At which biaxial strain in the (0001) plane does the Fermi velocity of AlAuTe2 (P3m1) reach 3.40 ×10⁵ m/s, within 0.02 ×10⁵ m/s? We answer this with PBEsol calculations in VASP. Runs can be performed at -3.6, -2.4, -1.2 and 0 %, but not at any intermediate setting.

The first calculation, at 0 %, yields 3.23 ×10⁵ m/s.

Starting from an extreme setting, the first result came out too low. This leaves the settings on one side only, and the next run, with -1.2 %, yields 3.29 ×10⁵ m/s.

Drawing a straight line through the latest two points puts the target near -3.4 %. At -3.6 %, the closest setting, the result is 3.68 ×10⁵ m/s.

By a linear estimate the target lies near -1.9 %. The nearest setting we can use is -2.4 %, which gives 3.40 ×10⁵ m/s.

This matches the target of 3.40 ×10⁵ m/s within the tolerance, so the search ends.